Let's find the biaxial strain in the (001) plane at which the volume per atom of BaZr2PbO6 (Pmm2) hits 14.16 Å³, within 0.02 Å³. We use GPAW with PBEsol for each run. The settings we can run are -3, -2, -1 and 0 %, and those are the only ones available to us.

At 0 %, our first calculation comes out at 14.51 Å³. The value so far is too high. We know that stretching a crystal usually gives it more volume, so the next setting should be on the side this points to. That is -1 %, and it gives 14.35 Å³. Putting a straight line through the last two results puts the target at roughly -2.2 %. The closest setting is -2 %, and there we get 14.22 Å³. The direction was right, the step was too small. So we continue to -3 % and get 14.16 Å³. Close enough, so no further runs are needed.